This section asks what biaxial strain in the (010) plane brings the volume per atom of GaH3NF3 (Aem2) to 9.29 Å³. A tolerance of 0.01 Å³ applies, and the calculations use PET-OMat-S+D3(BJ) in UPET. Calculations are available only at 0, +0.75, +1.5 and +2.25 %.

The first setting tried is +2.25 %. It gives 9.46 Å³. So far the value is too high. The relevant fact is that stretching a crystal usually gives it more volume. Accordingly, +1.5 % is tried next. Its result is 9.37 Å³.

A straight line through the last two runs reaches the target at about +0.83 %. The nearest available setting is +0.75 %, which gives 9.29 Å³. With this value the target is reached within the tolerance. The search is complete.